The task is to find, among 9 crystals of three elements, a crystal with an effective hole mass of 0.90 mₑ. The tolerance is 0.07 mₑ. The calculations use r2SCAN+D3(BJ) in the unnamed plane-wave code, one candidate at a time. We already have the band gap of each candidate from earlier calculations. The values are as follows.

| candidate | structure | band gap (eV) |
|---|---|---|
| Sc3In2N5 | I4/mmm | 0.7 |
| H8Se3C16 | P2_12_12_1 | 2.7 |
| MgGa2Se4 | R-3m | 0.8 |
| HfSeS | C2/m | 0.9 |
| Zr2Se3S | Cm | 0.7 |
| Y3AlN4 | Pm | 2.2 |
| Bi2SeO5 | Aem2 | 3.4 |
| ZnH6C2 | P2_1/c | 4.7 |
| Zr3HfSe12 | Cm | 0.6 |

Among crystals of three elements, a larger band gap mostly goes with a larger effective hole mass. Earlier results show this. We use it to choose the next candidate.

HfSeS is the first candidate. It gives an effective hole mass of 0.28 mₑ. The result is too low. The search moves to a larger band gap. The next candidate is Y3AlN4, at 2.2 eV. It yields 0.80 mₑ. A straight line through the last two results puts the target at a band gap of about 2.5 eV. Among the remaining candidates, H8Se3C16 comes nearest, at 2.7 eV. It gives 3.82 mₑ. The search ends here without a match. The results so far, together with the rule that guided the search, place the wanted band gap between 2.2 eV and 2.7 eV. None of the untried candidates has a band gap in that range. The closest result was that of Y3AlN4, at 0.80 mₑ.